Here the task was to find, among 11 crystals that contain rubidium, a crystal with a minimum direct gap of 1.246 eV (tolerance 0.100 eV). We worked through them one by one with PBEsol calculations in VASP.

The table below gave the formation energy for every candidate, taken from earlier calculations.

```
candidate    structure  formation energy (eV/atom)
RbCu3S2           C2/m                      -0.500
Rb2AgAsO4       P2_1/m                      -1.374
Rb2TeO3           C2/m                      -1.531
RbCuO           I4/mmm                      -0.976
Rb2Se2SN2O3         Pm                      -0.476
RbBiS2            R-3m                      -0.810
CsRbO2            Imm2                      -1.104
Rb2SiF6          Fm-3m                      -3.197
RbSrInP2         P-4m2                      -0.427
RbTlBr4         P2_1/c                      -1.033
RbLiS2            P3m1                      -0.756
```

Earlier work on crystals that contain rubidium had shown that a higher formation energy mostly meant a smaller minimum direct gap, so we chose accordingly.

We started with Rb2AgAsO4, which gave 1.430 eV. With the result above the target, we chose CsRbO2, which had a higher formation energy at -1.104 eV/atom, and got 1.835 eV. The result for CsRbO2 moved away from the target, against the rule of thumb, so formation energy was not all that mattered. We went on with the search. With the result above the target, we chose RbBiS2, which had a higher formation energy at -0.810 eV/atom, and got 1.681 eV. It was too high, so we went for a crystal with a higher formation energy. That was RbLiS2, at -0.756 eV/atom, and it came out at 1.385 eV. Since the result was above the target, we moved to a higher formation energy and took Rb2Se2SN2O3 (-0.476 eV/atom), which gave 1.178 eV. That matched 1.246 eV, which made this the crystal we had been after.